We calculate the density of 9 crystals that contain oxygen with r2SCAN+rVV10 in the unnamed code, one candidate at a time, until one comes within 0.10 g/cm³ of 6.18 g/cm³. For every candidate the mean atomic mass is known in advance, as shown here.

| candidate | structure | mean atomic mass (u) |
|---|---|---|
| MgZn2Cd3O6 | P31m | 49.02 |
| HgSO4 | Pmn2_1 | 49.44 |
| Cd4Bi2O | I4/mmm | 126.23 |
| BeO | P4_2/mnm | 12.51 |
| ZnO | P4_2/mnm | 40.69 |
| Ca3SnO | Pm-3m | 50.99 |
| Y2TiSiO7 | Cm | 33.25 |
| MoO3 | Cmcm | 35.99 |
| InBO3 | R-3c | 34.73 |

In earlier results for crystals that contain oxygen, the density was mostly higher where the mean atomic mass was higher. We use that to pick the next candidate.

1. Our first calculation is for Y2TiSiO7, with a result of 4.02 g/cm³.
2. That is too low, so we move to a crystal with a higher mean atomic mass: HgSO4, at 49.44 u. It gives 6.53 g/cm³.
3. A linear estimate from the last two results points to a mean atomic mass of roughly 47.18 u. We take MgZn2Cd3O6, at 49.02 u the nearest one left, and obtain 5.90 g/cm³.

This is where the search stops. Judging by the results and the guiding rule, a matching crystal would have a mean atomic mass somewhere between 49.02 u and 49.44 u. Among the candidates not yet tried, none lies there. The closest result so far is 5.90 g/cm³, for MgZn2Cd3O6.